## Entropy at 298 K of MgS (rock salt) as a function of pressure

For MgS (rock salt), the entropy at 298 K is to be brought to 22.8 J/(K·mol of atoms) within 0.4 J/(K·mol of atoms) by choosing the pressure. Runs use PET-OMAD-S in UPET. Runs are possible only at 0, 5, 10 and 15 GPa.

Starting at 0 GPa, the value comes out at 25.5 J/(K·mol of atoms).

Since the first run sat at the edge of the available settings and its value was too high, the remaining settings all lie on one side. Of these, 10 GPa is tried next and gives 21.6 J/(K·mol of atoms).

A straight line through the two latest points meets the target at roughly 6.9 GPa. Next is 5 GPa, the nearest available, giving 23.5 J/(K·mol of atoms).

The results for 5 GPa and 10 GPa lie on either side of 22.8 J/(K·mol of atoms). These are adjacent settings, so there is nothing left to try, and neither is within the tolerance. Of the two, 5 GPa comes closer with 23.5 J/(K·mol of atoms). Interpolating linearly gives about 6.8 GPa for the target.